Among 12 crystals of space group Imm2 that contain sulfur, one with an effective hole mass of 0.89 mₑ (tolerance 0.03 mₑ) is sought. Candidates are calculated one after the other with LDA in CP2K.

Previous calculations have established the band gap of each candidate. These values are collected here.

<table>
<tr><th>candidate</th><th>band gap (eV)</th></tr>
<tr><td>Cd3Se2S</td><td>0.489</td></tr>
<tr><td>Cd3SeS2</td><td>0.640</td></tr>
<tr><td>Mg7SeS6</td><td>2.616</td></tr>
<tr><td>Mg3Se2S</td><td>2.439</td></tr>
<tr><td>Cd4HgS5</td><td>0.497</td></tr>
<tr><td>Zn5Te2Se2S</td><td>0.983</td></tr>
<tr><td>Mo2Se3S</td><td>0.687</td></tr>
<tr><td>Zn3Hg2SeS4</td><td>0.417</td></tr>
<tr><td>Zn3Se2S</td><td>1.415</td></tr>
<tr><td>Cd5TeSeS3</td><td>0.354</td></tr>
<tr><td>ZnCd4Se2S3</td><td>0.584</td></tr>
<tr><td>Zn7SeS6</td><td>1.755</td></tr>
</table>

In earlier results for crystals of space group Imm2 that contain sulfur, crystals with a larger band gap were mostly found to have a larger effective hole mass. This is taken into account when selecting the next candidate.

The search begins with Cd3Se2S. Its calculated effective hole mass is 0.14 mₑ. To bring the value up, we go to a larger band gap. The candidate Mg3Se2S, at 2.439 eV, gives 0.90 mₑ. This is within the tolerance: Mg3Se2S has a value of 0.90 mₑ.